Sought: which of 13 crystals of space group P1 has a volume per atom of 25.068 Å³, within 0.800 Å³. The volume per atom is calculated with PBE in VASP, one candidate at a time. Known in advance for all candidates is the mean atomic mass, given in the following table.

<table>
<tr><th>candidate</th><th>mean atomic mass (u)</th></tr>
<tr><td>Ge2Sb2Te5</td><td>114.1</td></tr>
<tr><td>CoCuAs2P2</td><td>55.7</td></tr>
<tr><td>Si3GeN4O2</td><td>24.5</td></tr>
<tr><td>HfW3O8</td><td>71.5</td></tr>
<tr><td>SiGe3N4O2</td><td>33.4</td></tr>
<tr><td>Si2GeSn3Se12</td><td>79.6</td></tr>
<tr><td>NaLi7B4O10</td><td>12.5</td></tr>
<tr><td>AlInP6O18</td><td>23.7</td></tr>
<tr><td>AlGaIn2As2P2</td><td>67.3</td></tr>
<tr><td>Ga6AsP4N</td><td>52.6</td></tr>
<tr><td>WO3</td><td>58.0</td></tr>
<tr><td>AlGaIn2Sb2As2</td><td>90.0</td></tr>
<tr><td>Na7LiB4O10</td><td>16.9</td></tr>
</table>

Earlier results for crystals of space group P1 show that those with a higher mean atomic mass mostly have a larger volume per atom. This was used to guide the choice.

A first calculation, for Na7LiB4O10, gives 11.572 Å³. Since the last value falls short of the target, a candidate with a higher mean atomic mass is chosen. AlGaIn2As2P2 (67.3 u) gives 25.008 Å³. The crystal sought has been found.